Searching among crystals of space group Cm for a target minimum direct gap

Goal: find which of 12 crystals of space group Cm has a minimum direct gap of 3.393 eV, within 0.100 eV. We calculate the minimum direct gap one candidate at a time with PBE+D3(BJ) in CP2K. Structures come from an earlier relaxation with PBEsol. The mean atomic mass of each candidate is already known:

```
candidate    mean atomic mass (u)
Al2AsP                         40
Tl2Ge2I3Br3                   117
Al2GaIn2Sb5                    96
Al2GaIn2As5                    73
Mg2Al3GaO8                     23
Al2GaIn2P5                     51
AlGaSe3                        67
Al2Ga3InN6                     38
Al2GaB3N6                      20
AlGaInP3                       51
Cs2Ge2I3Br3                   103
Al2GaInN4                      37
```

The choice is guided by earlier results for crystals of space group Cm, where a higher mean atomic mass mostly came with a smaller minimum direct gap.

Run 1 is Al2GaIn2P5, and the minimum direct gap comes out as 1.669 eV. Below target. Next is Al2GaB3N6, with a lower mean atomic mass (20 u). Result: 4.199 eV. Too high, so we chose Al2AsP, with a higher mean atomic mass of 40 u. It gives 1.747 eV. A straight line through the last two results puts the target at a mean atomic mass of about 27 u. Of those left, Mg2Al3GaO8 (23 u) is closest, and it gives 3.412 eV. Mg2Al3GaO8 meets the target with 3.412 eV, after four runs.